Finding the share of Zn replaced by Cd that gives ZnO (wurtzite) a set maximum zone-centre vibration frequency

Question: at which share of Zn replaced by Cd does the maximum zone-centre vibration frequency of ZnO (wurtzite) reach 430.49 cm⁻¹, within 5.00 cm⁻¹? Answered with SevenNet-0+D3(BJ) calculations in SevenNet. The available settings are 0, 33.3, 66.7, 83.3 and 100 %, and no runs can be made at other values.

At 0 % the calculation gives 530.40 cm⁻¹. First run at an extreme setting: the value is too high. All remaining settings lie on one side of it. Next is 66.7 %, with a result of 506.26 cm⁻¹. Still short of the target. Going further, to 83.3 %, gives 485.75 cm⁻¹. Right direction, not far enough. Next at 100 %: 432.43 cm⁻¹. This meets the target within the tolerance, and no further runs are needed.